The strain along [001] under uniaxial stress at which the minimum direct gap of TiO2 (Pbcn) reaches 2.639 eV within 0.007 eV is sought. It is determined by WC calculations with FLEUR. Prior to these calculations, the structures had been relaxed with PBEsol. Results can be obtained at -0.8, 0, +0.8 and +1.6 % and at no intermediate or additional settings.

Starting at 0 %, the result is 2.690 eV. This is too high, and the direction is not yet known, so a second run is made at +1.6 %. It gives 2.579 eV.

A linear estimate from the last two runs puts the target near +0.74 %. At +0.8 %, the closest setting available, 2.639 eV is obtained. This result lies within the tolerance of the target value, so no further runs were made.